This search goes through 12 crystals that contain selenium to find one with a mean nearest-neighbour distance of 2.587 Å, within 0.010 Å. The mean nearest-neighbour distance is calculated with PBE+D3(BJ) in VASP, one candidate at a time. The mean atomic mass of each candidate is already known, as listed in the table below.

```
candidate      structure  mean atomic mass (u)
SnTeSeO8            P3m1                    41
ZrHf3Te4Se2S2         Cm                   113
HfPt3Se7S             Pm                   112
Ga2Sb4Te3Se6          Cm                    99
TiMo3Se2S6            Cm                    57
Mo2SeS3            P-6m2                    61
TiSnSe4           P2_1/m                    80
MoSnSe4            P-3m1                    88
Mg2SiSe6S             R3                    58
Ga3In9Te5Se6S       P31m                    99
Ge2Se3S            P-3m1                    69
Pt2Mo2TeSe4S3       P3m1                    93
```

Since earlier results for crystals that contain selenium show that a higher mean atomic mass mostly comes with a larger mean nearest-neighbour distance, the mean atomic mass gives us a hint about where to look. As a first try, Ga2Sb4Te3Se6 gives 2.769 Å. Because the result is too high, we choose TiSnSe4, whose mean atomic mass of 80 u is lower. Its result is 2.590 Å. This is the crystal we were looking for, so the search is finished.